**A wanted Debye temperature and where to find it among crystals that contain aluminium**

Among 11 crystals that contain aluminium, we look for one whose Debye temperature equals 272.0 K to within 7.0 K. The Debye temperature is calculated with SevenNet-0 in SevenNet 0.13.0, one candidate after another.

We already know the mean atomic mass of all the candidates, and it is given in the following table.

| candidate | mean atomic mass (u) |
|---|---|
| NbAlCo2 (P4/mmm) | 59.44 |
| Al2CuIr (P4/mmm) | 77.43 |
| NbAlRu2 (P4/mmm) | 80.51 |
| Al2TeS2 (I4_1md) | 49.14 |
| AlAg (R-3m) | 67.43 |
| Al2In3As5 (Imm2) | 77.30 |
| HfZn3Al2Ga (C2/m) | 71.19 |
| Al2In3As4P (R3m) | 72.91 |
| Al4BAs5 (Imm2) | 49.33 |
| Li3AlGa2S5O (Cm) | 30.30 |
| Al3GaIn2N6 (P1) | 38.70 |

Since earlier results for crystals that contain aluminium mostly pair a higher mean atomic mass with a lower Debye temperature, we can use the mean atomic mass to steer the search among these candidates.

We start with NbAlCo2, whose Debye temperature comes out as 351.5 K. As the last result is too high, we pick HfZn3Al2Ga, whose mean atomic mass of 71.19 u is higher, and find 272.1 K. That falls within the tolerance, so the search ends here with this crystal after two runs.